The shear strain between [11-20] and [0001] is varied until the minimum direct gap of HfSe2 (CdI2 type) equals 1.31 eV to within 0.01 eV. Each run is a calculation with PBE+D3(BJ) in VASP. Calculations are available only at the following settings: 0, +1.5, +3 and +4.5 %.

A first calculation is carried out at 0 %. It gives 1.38 eV. With the first run placed at the limit of the range and its value above the target, the choice of direction is fixed. The workflow proceeds to +3 %, for which the result is 1.31 eV. This value agrees with the target of 1.31 eV within the tolerance, so no further run is required.